Which thickness of a film with (100) faces gives GeO2 (rutile) the electron affinity we want?

I want the electron affinity of GeO2 (rutile) to come to 6.313 eV, within 0.020 eV, and I search for the thickness of a film with (100) faces that achieves this with PBEsol calculations in VASP 6.6.1. For this exercise, runs are possible at 4.4, 6.6, 8.9 and 11.1 Å only.

My first run, at 11.1 Å, gives 6.397 eV. My first run already used a setting at one end of the range, and its value came out too high. That leaves only settings on one side, so I try 8.9 Å next. It gives 6.313 eV. Close enough: the search finishes here, after two runs in total.